**Tuning the density of Si4SnC5 (P3m1) through the biaxial strain in the (11-20) plane**

This search aims to find the biaxial strain in the (11-20) plane at which Si4SnC5 (P3m1) attains a density of 4.06 g/cm³, to within 0.01 g/cm³, using GFN1-xTB calculations in tblite 0.8.0. Runs were possible at 0, +0.5, +1 and +1.5 % and at no other settings, which limits the question to these points.

The search opens with a run at 0 %, which gives 4.15 g/cm³.

The value so far was too high. Because stretching a crystal usually lowers its density, the next run used +0.5 %, which gave 4.12 g/cm³.

Following a linear estimate of about +1.50 % from the last two runs, we take the closest available setting, +1.5 %, which gives 4.06 g/cm³.

The result falls within the tolerance, which ends the search after three runs.